The question is at which strain along [1-100] under uniaxial stress the density of SrIn2 (P6_3/mmc) reaches 5.80 g/cm³, within 0.01 g/cm³. Calculations with PBE in VASP answer it. Calculations can be performed at -2, -1, 0, +1 and +2 % and at no other setting.

The first setting is 0 %. It yields 5.75 g/cm³. Status: the value is too low. Known relation: stretching a crystal usually lowers its density. Next setting: −1 %. Result: 5.77 g/cm³.

By a straight line through the last two points, the target lies near −2.5 %. −2 % is the nearest setting available. It yields 5.80 g/cm³. The condition is fulfilled. No further runs are needed.